Among 8 crystals of space group P3m1, I wanted one with a density of 5.61 g/cm³, to within 0.10 g/cm³. The density was calculated with LDA in SIESTA 5.4.2 for one candidate at a time. The candidates, with their known mean atomic mass:

| candidate | mean atomic mass (u) |
|---|---|
| Cu2SbCl | 71.1 |
| SiGe3C2 | 45.0 |
| NbPI | 83.6 |
| Ge2SnPb3C2 | 113.7 |
| Ga3InSe2S2 | 68.3 |
| Cd4Sn2Te3Se3 | 108.9 |
| TaMoN | 97.0 |
| Ta3NbBr4N4 | 84.3 |

Among crystals of space group P3m1, a higher mean atomic mass has mostly gone with a higher density in earlier results, so I let that guide which candidate to try. First candidate: NbPI, with 6.34 g/cm³. That is too high, so next is a crystal with a lower mean atomic mass: Cu2SbCl, with 71.1 u. It gives 5.65 g/cm³. That matches the target of 5.61 g/cm³ within the tolerance, so this crystal is the one, found after two runs.